Using SevenNet 0.13.0 with SevenNet-0+D3(BJ), we search for the biaxial strain in the (0001) plane at which WMoTe2Se2 (P-6m2) has a mean nearest-neighbour distance of 2.6290 Å, to within 0.0006 Å. Runs can be done at -2.25, -1.5, -0.75 and 0 %, but not at any setting in between or beyond.

The search begins at 0 %, with a result of 2.6331 Å.

Physics helps here: stretching a crystal usually moves its atoms apart. As the current value is too high, we move to -0.75 %. The result is 2.6290 Å. This lies within the tolerance, and we stop here after two runs.